The aim is to find, among 15 crystals of space group R-3m, a crystal whose bulk modulus is 144.30 GPa within 6.00 GPa. We use PBE in CP2K 2026.2 and calculate one candidate at a time.

For each candidate the mean nearest-neighbour distance is already known from earlier calculations:

| candidate | mean nearest-neighbour distance (Å) |
|---|---|
| TlCd3 | 3.187 |
| Sb | 2.958 |
| Al4Cd | 2.857 |
| Ta2CS | 2.304 |
| Al2PN | 2.237 |
| Pb2TeSe | 3.161 |
| KLuF4 | 2.293 |
| Sn3PbS4 | 2.947 |
| ZnGeN2 | 2.112 |
| ScInN2 | 2.290 |
| BaPbF4 | 2.629 |
| KAsS2 | 2.769 |
| BaSrF4 | 2.588 |
| Li5BrCl4 | 2.611 |
| LiSbS2 | 2.737 |

The choice is guided by a trend seen in earlier results for crystals of space group R-3m: a larger mean nearest-neighbour distance mostly means a lower bulk modulus.

Our first choice is ZnGeN2, with a result of 183.12 GPa.

Since the value is too high, we move to KLuF4, which has a larger mean nearest-neighbour distance (2.293 Å). The result is 52.51 GPa.

From the last two results, a linear estimate suggests a mean nearest-neighbour distance of about 2.166 Å. We take Al2PN, the nearest remaining crystal at 2.237 Å, and get 140.17 GPa.

This is the crystal we were after, which ends the search after three runs.